## Target density of Al3InN4 (P3m1) reached through the biaxial strain in the (0001) plane

At which biaxial strain in the (0001) plane does the density of Al3InN4 (P3m1) come to 4.421 g/cm³, within 0.007 g/cm³? This is determined with MACE-MPA-0 in MACE 0.3.16. No settings other than -1.5, -1, -0.5 and 0 % were considered in the runs.

The first calculation, at −1.5 %, results in 4.502 g/cm³. It is known that stretching a crystal usually lowers its density. As the current value is too high, −0.5 % is run next and gives 4.435 g/cm³. Since the last step fell short, the setting is moved further in the same direction, to 0 %. This yields 4.402 g/cm³. Neither −0.5 % nor 0 %, adjacent among the available settings, gives a result within the tolerance, although the target of 4.421 g/cm³ lies between them. The closest result, 4.435 g/cm³, is obtained for −0.5 %. The target would be reached at about −0.29 % on a linear estimate.

The runs are summarised in the following table, in the order in which they were carried out.

```
strain (%)	density (g/cm³)
-1.5	4.502
-0.5	4.435
0	4.402
```